### Biaxial strain in the (0001) plane as a control parameter for the minimum direct gap of Mg4SiGeO8 (P3m1)

The question addressed here is at which biaxial strain in the (0001) plane the minimum direct gap of Mg4SiGeO8 (P3m1) reaches 3.742 eV, within 0.010 eV. It is answered by PBE calculations in ABINIT 10.8.3. Runs can be performed at -1.5, 0, +1.5 and +3 % and at no other settings.

The search begins at 0 %, where the value is 3.825 eV. This exceeds the target. To establish which way the value changes, a second run is made at -1.5 %, with the result 3.897 eV. A linear estimate from the last two runs gives about +1.7 %. Since +1.5 % is the nearest available setting, it is used next, yielding 3.740 eV. The target, 3.742 eV, is thus reached within the tolerance after three runs.

For reference, the runs described above are tabulated below in the sequence in which they were carried out.

```
strain (%)  minimum direct gap (eV)
0                             3.825
-1.5                          3.897
1.5                           3.740
```